The aim here is to find the strain along [001] under uniaxial stress at which the uniaxial stress of Cs2LiGaH4F2 (C2/m) reaches -1.32 GPa, within 0.10 GPa. This is done with calculations using PBEsol in the unnamed plane-wave code. It should be kept in mind that runs are possible only at -2, -1, +1 and +2 %.

The search starts at +1 %, where the result is 0.56 GPa. Because more stretching needs more tensile stress, and the value at this point is too high, it makes sense to move to -2 %. This run gave -1.29 GPa. This is within the tolerance of the target, so the search ends here.